Goal: find the biaxial strain in the (0001) plane at which the in-plane stress of Ga2Ge2Te5 (P-3m1) reaches 2.2 GPa, within 0.2 GPa. Calculations with r2SCAN+rVV10 in the unnamed plane-wave code answer this. Runs are possible only at -2.4, -1.2, +1.2 and +2.4 %.

Run one is at −1.2 % and gives −1.2 GPa. Current result too low, and more stretching needs more tensile stress, so the search moves to +2.4 %. Result: 2.1 GPa. This is within the tolerance, so the search ends.